# Biaxial strain in the (100) plane as a means of setting the volume per atom of CeGa6Pd (P4/mmm)

We determine the biaxial strain in the (100) plane at which the volume per atom of CeGa6Pd (P4/mmm) reaches 17.75 Å³ to within 0.03 Å³, using PBEsol calculations performed with GPAW. In the present work, only the settings -3, -2, -1 and 0 % were accessible to calculation.

We begin at -1 %, which gives 18.10 Å³.
The current value is too high. As stretching a crystal usually gives it more volume, the appropriate next setting is -2 %, for which the calculation returned 17.93 Å³.
From a linear estimate through the last two points, the target is expected near -3.1 %. We therefore run at -3 %, the closest available setting, and obtain 17.74 Å³.
The result agrees with the target of 17.75 Å³ within the tolerance, which concludes the search.